### Screening crystals that contain bromine for a chosen elastic constant C13

The target is an elastic constant C13 of 7.32 GPa, within 0.90 GPa, among 12 crystals that contain bromine. Each candidate is calculated separately with PBE in VASP. Known values of volume per atom from earlier calculations:

\begin{tabular}{lrr}
\hline
candidate & structure & volume per atom (Å³) \\
\hline
Tl3BrCl2 & P-6m2 & 35.867 \\
CsRb3H2Br2 & I4/mmm & 39.690 \\
Tl3Br2Cl & P-6m2 & 37.272 \\
CuAgBr2 & R3m & 26.982 \\
Cs3HBr2 & P-6m2 & 45.325 \\
Na4BrCl3 & I4/mmm & 24.096 \\
LiAgBrCl & P4/mmm & 21.924 \\
K2IBr & P4/mmm & 37.032 \\
KAgBr2 & P-3m1 & 30.455 \\
NaAgBrCl & R3m & 24.390 \\
CsHgIBr2 & P4/mmm & 39.474 \\
KSrBr3 & P4/mbm & 39.961 \\
\hline
\end{tabular}

Among crystals that contain bromine, a larger volume per atom mostly goes with lower values of elastic constant C13, according to earlier results. The search uses this. Calculated first, Tl3Br2Cl gives 13.70 GPa. This is above the target. A candidate with a larger volume per atom should help, and Cs3HBr2 has one, at 45.325 Å³. Its result is 5.37 GPa. Too low. Moving to a smaller volume per atom, the next candidate is KSrBr3 (39.961 Å³), which yields 7.79 GPa. That meets the target of 7.32 GPa, and the search stops after three runs.